## Which shear strain between [100] and [001] gives KLaRu2O6 (P4/mmm) the wanted mean nearest-neighbour distance

To find the shear strain between [100] and [001] at which the mean nearest-neighbour distance of KLaRu2O6 (P4/mmm) is 2.116 Å, within 0.001 Å, I ran a series of calculations with PBE in VASP 6.6.1. Bear in mind that the calculations can be set up at 0, +2.25, +4.5 and +6.75 % and at no other settings.

My starting point was 0 %, and the result there was 2.118 Å. With the first run at the very end of the range and its value too high, there was just one direction left to go. +4.5 % came next and gave 2.113 Å. A linear estimate from the last two runs gives roughly +1.8 %, and since +2.25 % is the nearest available setting, I ran that and obtained 2.115 Å. Since this lies within the tolerance, the search was complete after three runs.